Pressure and the volume per atom of BaSrO2 (P4/mmm)

I wanted to know at which pressure the volume per atom of BaSrO2 (P4/mmm) reaches 17.65 Å³, within 0.10 Å³. I answered this with calculations using rigid-ion Morse in LAMMPS 22 Jul 2025. I can only run the calculation at the following settings: 0, 3, 6 and 12 GPa.

The first run, at 0 GPa, gives 19.03 Å³.

The current value is too high. From physics, pressure lowers the volume per atom. The next setting is therefore 3 GPa, and there the value is 18.24 Å³.

The linear estimate from the last two runs is about 5.2 GPa. I used 6 GPa, the nearest setting available, and it gives 17.60 Å³.

The result meets the target of 17.65 Å³ within the tolerance, so the search ends after three runs.